## Setting the density of states near the Fermi level of ZrTiN (Cmmm) by varying the thickness of a film with (010) faces

The aim here is to find the thickness of a film with (010) faces at which the density of states near the Fermi level of ZrTiN (Cmmm) comes to 1.02 states/eV per atom, within 0.01 states/eV per atom. Each step is a PBE calculation run in GPAW. Since calculations could be done at 3.8, 7.7, 11.5 and 15.4 Å only, the question must be answered among these values.

Starting at 11.5 Å, we find 0.91 states/eV per atom.
The result lies below the target, and the direction is not yet known, so we add a run at 7.7 Å. It gives 1.00 states/eV per atom.
The last step went the right way but not far enough, so we move on to 3.8 Å. It gives 1.03 states/eV per atom.
The result is therefore acceptable and no further runs are needed.

The runs described above are listed below in the order in which they were carried out.

```
thickness (Å)  DOS within 0.2 eV of the Fermi level (states/eV per atom)
11.5                                                                0.91
7.7                                                                 1.00
3.8                                                                 1.03
```